Target: transverse speed of sound of 1.67 km/s, tolerance 0.10 km/s, among 9 crystals of space group Cm. Transverse speed of sound is computed per candidate, using PBEsol in the unnamed code.

The table lists the known mean atomic mass of each candidate.

| candidate | mean atomic mass (u) |
|---|---|
| Zr3HfSi8 | 56.40 |
| Si2C | 22.73 |
| Cu2HgSiTeSeS2 | 78.31 |
| AlGaInAsP2 | 58.07 |
| ZrTiPb2O6 | 64.95 |
| ZnCdHg4S6 | 97.71 |
| Ga3InSb2P2 | 78.68 |
| ZnSnTe2 | 109.82 |
| Ge2SnTe2Se | 99.69 |

For crystals of space group Cm, a higher mean atomic mass has mostly gone with a lower transverse speed of sound in earlier results. That trend steers the selection. Run 1, Ga3InSb2P2: 2.61 km/s. This is too high, so a crystal with a higher mean atomic mass comes next: ZnCdHg4S6, whose mean atomic mass is 97.71 u. It gives 1.62 km/s. Target met. This crystal ends the search after two runs.